We want to know at what pressure the density of WMo (R-3m) comes to 14.633 g/cm³, give or take 0.030 g/cm³. To find out, we run PET-OMAD-S in UPET. The settings we are able to run are 0, 3, 6 and 12 GPa, and no others.

We start at 3 GPa and get 14.726 g/cm³. It helps to remember that pressure raises the density. Our value is too high, so 0 GPa is the next setting on the right side, and it gives 14.565 g/cm³. Here the search runs out of settings. 14.633 g/cm³ lies between what 0 GPa and 3 GPa give, but both results are outside the tolerance. The nearer one comes from 0 GPa, with 14.565 g/cm³. A straight line between the two results suggests about 1.3 GPa as the setting that would reach the target.